The task was to find a crystal with a lattice thermal conductivity at 300 K of 13.3 W/(m K), within 2.0 W/(m K), among 11 crystals that contain arsenic. Calculations used r2SCAN in the unnamed plane-wave code, one crystal after another.

The mean atomic mass did not need calculating. It was known for all candidates, as follows.

| candidate | structure | mean atomic mass (u) |
|---|---|---|
| In6SbAs3P2 | P3m1 | 91.4 |
| Ga2InSbAs2 | P3m1 | 87.6 |
| GaB2SbAs2 | P3m1 | 60.5 |
| Ga3AlAs4 | P3m1 | 67.0 |
| Ga3AlAs4 | Amm2 | 67.0 |
| In2BiAs | I-42d | 128.4 |
| Ga4SbAs2P | R3m | 72.7 |
| AlGa3InAs5 | R3m | 72.6 |
| CdSnAsP | I2_12_12_1 | 84.3 |
| B7Sb2As2P3 | R3m | 40.1 |
| AlGaIn4As6 | P3m1 | 83.8 |

We relied on a trend seen in crystals that contain arsenic. Where the mean atomic mass was higher, the lattice thermal conductivity at 300 K was mostly lower. The next candidate was picked on that basis.

1. B7Sb2As2P3 was calculated first. The lattice thermal conductivity at 300 K was 149.7 W/(m K).
2. Above the target. A crystal with a higher mean atomic mass was needed. We took In2BiAs (128.4 u), which gave 5.3 W/(m K).
3. The value fell short, so we moved to a lower mean atomic mass. In6SbAs3P2, at 91.4 u, gave 13.3 W/(m K).

This crystal met the target of 13.3 W/(m K). The search ended.